Which of these 13 crystals that contain hafnium has a band gap of 2.70 eV, within 0.10 eV? We calculate the band gap for one candidate at a time, using vdW-DF-cx in SIESTA 5.4.2. A different method, PBEsol, was used earlier to relax the crystal structures.

Here is the mean atomic mass of each candidate, which is already known:

```
candidate  structure  mean atomic mass (u)
HfNbPb2O6     P4/mmm                 78.18
Zr2HfN3         Immm                 67.16
Hf2SiGeO8       Immm                 48.81
BaSrHf2O6      Fm-3m                 67.79
ZrHf3C2N2         Pm                 84.84
HfSnO4         P-4m2                 60.20
Zr3HfWC5         R3m                 69.61
Sr2HfPbO6     P4/mmm                 65.69
Hf2TiN3        P-3m1                 74.48
Hf3N2O3         Cmcm                 76.44
HfTiGe2O8       C222                 41.63
HfSi5N8          I-4                 30.78
HfAl2SnO6         R3                 44.72
```

Earlier results for crystals that contain hafnium show that those with a higher mean atomic mass mostly have a smaller band gap. We use this to guide our choice. We begin with Hf2TiN3, and the result is 0.00 eV. The value is below the target. We move to a lower mean atomic mass and pick HfAl2SnO6, with 44.72 u, which gives 2.75 eV. This crystal matches the target of 2.70 eV, so we are done after two runs.